### Screening crystals of space group P4/mmm for a given shear modulus

Using PET-OMat-S in UPET, the shear modulus is calculated for candidates from a set of 11 crystals of space group P4/mmm, one after another, until one reaches 130 GPa within 3 GPa.

The table below lists the mean nearest-neighbour distance of each candidate, taken from earlier calculations.

\begin{tabular}{lr}
\hline
candidate & mean nearest-neighbour distance (Å) \\
\hline
CoMoSi2 & 2.53 \\
Mn2Al3Co & 2.54 \\
Zn5NiCu4 & 2.57 \\
Al4CoNiPt2 & 2.60 \\
FeNi & 2.50 \\
Mg6AuPd & 2.98 \\
GaTlSeS & 2.79 \\
ZnAgPt2 & 2.71 \\
Ta2SiN & 2.40 \\
VCoSi2 & 2.50 \\
W2MoO9 & 1.92 \\
\hline
\end{tabular}

Earlier results for crystals of space group P4/mmm show that those with a larger mean nearest-neighbour distance mostly have a lower shear modulus. This guides the choice of candidates.

The calculation for Ta2SiN, the first candidate, gives 76 GPa. The result lies below the target, so the search turns to W2MoO9, whose mean nearest-neighbour distance of 1.92 Å is smaller. Its calculated value is 130 GPa. This crystal meets the target of 130 GPa within the tolerance, and the search ends after two runs.